## Step by step: choosing the biaxial strain in the (0001) plane for a wanted volume per atom in Si3GeO8 (P3)

In this example we wanted to know at which biaxial strain in the (0001) plane the volume per atom of Si3GeO8 (P3) reached 15.501 Å³, within 0.060 Å³. We answered this with AM05 calculations in SIESTA 5.4.2. We could only run calculations at -2.4, -1.2, 0, +1.2 and +2.4 %, so we limited the search to these settings.

Our first run was at 0 %. It gave 15.794 Å³. We were too high at this stage. Since stretching a crystal usually gives it more volume, we moved to -2.4 %, on the side that should correct this. That run gave 15.159 Å³. We drew a straight line through the last two results. It crossed the target at about -1.1 %, so we ran the nearest available setting, -1.2 %, and got 15.474 Å³. This was within the tolerance, so the search stopped here.